The question here is which of 11 crystals of space group I4/mmm has a density of 11.673 g/cm³, within 0.300 g/cm³, where the density is calculated with PBEsol in Quantum ESPRESSO one candidate at a time.

We already have the mean atomic mass for all candidates, and it is listed here.

| candidate | mean atomic mass (u) |
|---|---|
| Ca2SiO4 | 25 |
| HfTi2C3 | 52 |
| BeAu2 | 134 |
| Nb7W | 104 |
| Hf2N2O | 80 |
| Sc2AlInN4 | 36 |
| Cd3Br4F2 | 77 |
| V2W | 95 |
| Ba3Mo2O7 | 60 |
| CdSn4S5 | 75 |
| TiAl2 | 34 |

For crystals of space group I4/mmm, earlier results suggest that the mean atomic mass and the density mostly rise together, so those with a higher mean atomic mass tend to have a higher density. This guides the choice.

The first candidate is Ba3Mo2O7, and its density comes out as 6.922 g/cm³. Below target. A candidate with a higher mean atomic mass is taken: V2W, mean atomic mass = 95 u, giving 11.481 g/cm³. That matches the target of 11.673 g/cm³ closely enough, and this crystal is the one the search was after.